# Screening of crystals that contain palladium for a target transverse speed of sound

A transverse speed of sound of 1.379 km/s, within 0.040 km/s, is the target for a search among 10 crystals that contain palladium. Each candidate is calculated in turn with PBE in Quantum ESPRESSO.

Each candidate is listed below with its known mean atomic mass.

```
candidate     structure  mean atomic mass (u)
CuPd3        Cu3Au type                    96
NiPd3        Cu3Au type                    94
Be5Pd             F-43m                    25
AuPdSn           I4/mmm                   141
BePd          CsCl type                    58
PdPt3        Cu3Au type                   173
Al2Pd      antifluorite                    53
ScPd3        Cu3Au type                    91
ScZnAlPd          F-43m                    61
CaPd2       cubic Laves                    84
```

The choice is guided by earlier results for crystals that contain palladium, in which a higher mean atomic mass mostly came with a lower transverse speed of sound.

The transverse speed of sound of CaPd2, taken first, comes out as 2.293 km/s. A higher mean atomic mass is sought because the last value is too high. The candidate AuPdSn (141 u) is taken and gives 1.405 km/s. This is the crystal that was looked for. The search is concluded after two runs.